At which biaxial strain in the (001) plane does the strain normal to the plane of MgF2 (rutile) reach -0.87 %, within 0.10 %? We answer this with PBE calculations in CP2K 2026.2. Only the settings -1.6, -0.8, +0.8 and +1.6 % can be computed, and the search is restricted to them.

The first run, at +0.8 %, gives -0.46 %. The current result is too high, and a crystal that is stretched in a plane usually gets thinner across it. The search accordingly continues with +1.6 % and obtains -0.90 %. The result is close enough to -0.87 %, and no further runs are needed.